Search among crystals that contain oxygen for a specified Debye temperature

This section describes a search among 14 crystals that contain oxygen for a Debye temperature of 663.8 K (tolerance 10.0 K). Candidates were calculated sequentially with MACE-MPA-0+D3(BJ) in MACE. Known values of mean atomic mass for the candidates are collected in the table below.

| candidate | mean atomic mass (u) |
|---|---|
| SrCaSn2O6 (Fm-3m) | 46.11 |
| Zn2Ga2CdO6 (R3m) | 43.51 |
| Sc2ZnO4 (spinel) | 31.33 |
| LuGaO3 (R3c) | 58.54 |
| CaAgPO4 (Cmcm) | 34.70 |
| YAl2GaO6 (R3) | 30.86 |
| ZnGa4CdO8 (F-43m) | 41.76 |
| Mg2Zn4GaIn3O12 (Pm) | 41.65 |
| MgZn4Cd3O8 (P3m1) | 46.94 |
| SrCaHf2O6 (Cmmm) | 58.07 |
| Zn4SiSnO8 (F-43m) | 38.31 |
| Mg3SeO6 (R-3) | 24.79 |
| La2YCu3O6 (C2/m) | 54.45 |
| LiAuO (I4/mmm) | 73.30 |

Previous results for crystals that contain oxygen show a general tendency for the Debye temperature to be lower when the mean atomic mass is higher, and candidates were chosen with this in mind. The first candidate is Zn2Ga2CdO6, for which the Debye temperature comes out at 344.2 K. Being below the target, this result points to a lower mean atomic mass. Mg3SeO6, with 24.79 u, was therefore calculated next and gives 668.6 K. This crystal meets the requirement, and no further candidates were examined.